Which pressure brings the elastic constant C11 of SrCl2 (fluorite) to 77.8 GPa, within 0.6 GPa? Calculations with PBEsol in Quantum ESPRESSO 7.5 can answer this. No settings other than 0, 0.5, 1 and 1.5 GPa can be used for the runs.

At 1 GPa, the calculation gives 79.2 GPa. That is too high, and a single run does not show which way to go, so the next run was at 1.5 GPa. It gave 82.0 GPa.

The last step went the wrong way, so the next run was at 0.5 GPa, on the other side. It gave 76.2 GPa. This concludes the search without success. The results for 0.5 GPa and 1 GPa lie on either side of the target of 77.8 GPa, and no setting exists between them, but both miss the tolerance. Closest is 1 GPa, which gives 79.2 GPa. Linear interpolation puts the target at approximately 0.77 GPa.

For reference, the table below lists all runs described above, in the order in which they were made.

| pressure (GPa) | C11 (GPa) |
|---|---|
| 1 | 79.2 |
| 1.5 | 82.0 |
| 0.5 | 76.2 |